### Reaching a set minimum direct gap in Zn3CdSeS3 (Pm) by changing the biaxial strain in the (001) plane

Target: a minimum direct gap of 2.710 eV for Zn3CdSeS3 (Pm), with a tolerance of 0.004 eV. We vary the biaxial strain in the (001) plane and calculate each case with HSE06@PBE in GPAW. Before these calculations, the structures had been relaxed with PBEsol. The settings we can actually compute are 0, +0.5, +1 and +1.5 %, and no others.

Starting from +1 %, we obtain 2.673 eV.

Too low, and with a single point the direction is unclear. A second run at +1.5 % gives 2.619 eV.

Drawing a line through the last two points puts the target near +0.66 %. We take +0.5 %, the closest option, and get 2.692 eV.

We moved toward the target but not far enough. The next run, at 0 %, gives 2.708 eV.

This is close enough to 2.710 eV, within the tolerance. The search ends after four runs.